The strain normal to the plane of AlAgO2 (P6_3/mmc) was to be brought to -0.5 %, within 0.1 %, by choice of the biaxial strain in the (11-20) plane. The runs used CHGNet 0.3.0 in the chgnet package. Runs were possible only at the following settings: -1.5, -0.75, +0.75 and +1.5 %.

The first run, at +1.5 %, gave -1.0 %. With the value so far too low, the search moved to the side indicated by the physics, because a crystal that is stretched in a plane usually gets thinner across it. The run at -0.75 % gave 0.5 %. The last two runs, joined by a straight line, met the target near +0.75 %. The next run used +0.75 %, as near as was available, and gave -0.5 %. The result fell within the tolerance, and no further runs were needed.

Each run described above appears below, in the order in which it was made.

```
strain (%)  normal strain (%)
1.5                      -1.0
-0.75                     0.5
0.75                     -0.5
```